Which of the 8 crystals of three elements has a maximum zone-centre phonon frequency without LO shift within 20.0 cm⁻¹ of 678.3 cm⁻¹? I calculated the candidates in turn with PET-OMat-S, using UPET 0.3.1.

Below, the candidates are listed with their mean atomic mass, known in advance.

```
candidate,mean atomic mass (u)
TiCu2Au (P4/mmm),92.98
HfTa2C3 (C2/m),96.07
TiTa2N3 (P-6),75.30
PdPtSi2 (Pmc2_1),89.42
MnNi2Pt3 (P2/m),126.26
Ta6Si2B (P-62m),128.08
In2Hg3Pt3 (Pm),177.08
ScAuO2 (R-3m),68.48
```

Among crystals of three elements, a higher mean atomic mass has generally gone together with a lower maximum zone-centre phonon frequency without LO shift in earlier results. The selection here is guided accordingly. For the first candidate, In2Hg3Pt3, the maximum zone-centre phonon frequency without LO shift comes out as 184.2 cm⁻¹. The value is too low. Moving to a lower mean atomic mass, the next candidate was HfTa2C3, with 96.07 u, and it gave 691.6 cm⁻¹. This crystal is accordingly the one that was being looked for, and no further candidates need to be examined.